ZrO2 (fluorite): pressure required for a given minimum direct gap

This search determined the pressure at which the minimum direct gap of ZrO2 (fluorite) equalled 3.84 eV within 0.01 eV, using PBEsol in Quantum ESPRESSO. The available settings were limited to 0, 3, 6 and 9 GPa, and no runs were made at other values.

The search began at 0 GPa, where the calculation gave 3.77 eV. The value from the first run was too low, and that run had already used a setting at the limit of the range. This left settings on one side only. The run with 3 GPa gave 3.81 eV. The straight line through the two most recent results crossed the target near 5.2 GPa. At 6 GPa, the nearest available setting, the result was 3.84 eV. At 6 GPa the value of 3.84 eV met the target, and the search ended after three runs.